The task: find the share of V replaced by Nb at which V3WO8 (Pmmm) has a mean nearest-neighbour distance of 1.9805 Å, give or take 0.0040 Å. Each trial is a PBE calculation run in VASP. The available settings are limited to 0, 33.3, 66.7 and 100 %.

As a starting point we take 100 %, which gives 2.0194 Å.

We began at one end of the range and got a value above the target. The search can only continue in one direction now. Trying 33.3 % gives 1.9789 Å. That is close enough to the target of 1.9805 Å, and we can stop.